There are 10 crystals of three elements to choose from, and the aim is a minimum direct gap of 1.54 eV, within 0.10 eV. Each candidate's minimum direct gap is computed separately at the PBE level in Quantum ESPRESSO. Structural relaxation had been carried out in advance with PBEsol. The candidates, together with their mean atomic mass, already known, are set out below.

\begin{tabular}{lr}
\hline
candidate & mean atomic mass (u) \\
\hline
CdAs2O6 (P-31m) & 39.81 \\
HfSiC2 (P6\_3mc) & 57.65 \\
KCu3O2 (R-3m) & 43.62 \\
PdSeO4 (C2/c) & 41.56 \\
GaAl3N4 (Pm) & 25.84 \\
AlGa2N3 (Cm) & 34.74 \\
Ca4PtO6 (R-3c) & 41.04 \\
Si3GeO8 (Pmmm) & 23.74 \\
In2IBr (Amm2) & 109.11 \\
Hf3SnO8 (Amm2) & 65.18 \\
\hline
\end{tabular}

The choice is guided by earlier results for crystals of three elements, in which the minimum direct gap is mostly smaller where the mean atomic mass is higher.

Starting with CdAs2O6, one obtains a minimum direct gap of 2.55 eV.

As the result exceeds the target, the next candidate should have a higher mean atomic mass. HfSiC2, with 57.65 u, yields 1.08 eV.

Of the candidates not yet calculated, KCu3O2, with a mean atomic mass of 43.62 u, lies nearest to the linear estimate of 52.07 u. It gives 1.56 eV.

This is the crystal that was looked for, and no further candidates need be examined.